The biaxial strain in the (100) plane is varied for Zr2HfN3 (I4/mmm). The aim is a density of 9.591 g/cm³, with a tolerance of 0.030 g/cm³. Quantum ESPRESSO 7.5 computes each run with PBEsol. Only the following settings can be computed: -2, -1, 0, +1 and +2 %.

First run: at +1 %, the value is 9.448 g/cm³.

The value so far is too low. We know that stretching a crystal usually lowers its density. The next setting is therefore 0 %. It gives 9.573 g/cm³.

This is within the tolerance. The search ends.